### Screening crystals with the antifluorite structure by bulk modulus

Here I try to find, out of 12 crystals with the antifluorite structure, one whose bulk modulus is 123.99 GPa within 5.00 GPa. Each candidate is calculated separately with SevenNet-0 in SevenNet.

I list below the volume per atom of each candidate, as known from earlier calculations.

```json
[
  {"candidate": "Mg2Pb", "volume per atom (Å³)": 27.67},
  {"candidate": "Mg2Ge", "volume per atom (Å³)": 22.03},
  {"candidate": "Co2P", "volume per atom (Å³)": 11.53},
  {"candidate": "Ga2Au", "volume per atom (Å³)": 19.97},
  {"candidate": "Pd2Si", "volume per atom (Å³)": 15.79},
  {"candidate": "Mg2Sn", "volume per atom (Å³)": 26.38},
  {"candidate": "Al2Pt", "volume per atom (Å³)": 17.54},
  {"candidate": "Al2Cu", "volume per atom (Å³)": 15.99},
  {"candidate": "Mg2Sb", "volume per atom (Å³)": 27.16},
  {"candidate": "Al2Au", "volume per atom (Å³)": 18.58},
  {"candidate": "Be2Ge", "volume per atom (Å³)": 13.44},
  {"candidate": "Fe2Ni", "volume per atom (Å³)": 13.31}
]
```

My choice was guided by earlier results for crystals with the antifluorite structure. In these, a larger volume per atom mostly comes with a lower bulk modulus. For Pd2Si, the first candidate, I get 164.40 GPa. That is too high, so I take a crystal with a larger volume per atom next: Ga2Au, with 19.97 Å³. It gives 63.15 GPa. Drawing a straight line through the last two results, I expect the target at a volume per atom of about 17.46 Å³. Al2Pt, with 17.54 Å³, is nearest and gives 124.95 GPa. With this result, the search is complete. This is the crystal I was after.